The search covers 15 crystals of space group P4/mmm. Sought: a longitudinal speed of sound of 7.301 km/s within 0.100 km/s, calculated with SevenNet-l3i5 in SevenNet 0.13.0, one candidate per run.

Candidates and their mean nearest-neighbour distance from prior calculations:

```
candidate  mean nearest-neighbour distance (Å)
V2ZnAl                                    2.66
V2FeRu                                    2.54
Ti2MnIr                                   2.64
AuPt                                      2.85
Ca3MnO4                                   2.32
LaGa2BiO6                                 2.11
Al2CoRu                                   2.53
TaCuIr2                                   2.71
ZnAlW2                                    2.74
TiSnPb2O6                                 2.16
BaMg4Si3                                  2.78
Ba2TiPbO6                                 2.21
NaEuTl2                                   3.36
TaVC2                                     2.18
Ba2HfGeO6                                 2.17
```

Among crystals of space group P4/mmm, those with a larger mean nearest-neighbour distance have mostly had a lower longitudinal speed of sound in earlier results. The choice follows this trend. The first candidate, V2FeRu, gives 6.397 km/s. A smaller mean nearest-neighbour distance should raise the result. Candidate Ca3MnO4 (2.32 Å) gives 7.355 km/s. That matches the target within tolerance. The search ends with this crystal.